Target band gap of BP (zinc blende): scan in strain along [111] under uniaxial stress

Calculations with SIESTA at the PBE+D3 level are used to find the strain along [111] under uniaxial stress at which BP (zinc blende) has a band gap of 1.20 eV ± 0.01 eV. The data set contains runs at -1.5, -1, -0.5 and 0 % and at no other settings.

Starting value: 1.27 eV at 0 %. The search started at an end of the setting range. That run gave a value above the target, so the remaining candidates all lie on one side of it. −0.5 % is next and gives 1.24 eV. The last two runs, joined by a straight line, give an estimate of −1.17 %. At −1 %, the nearest setting available, the result is 1.20 eV. This value meets the target within the tolerance, and the search is finished after three runs.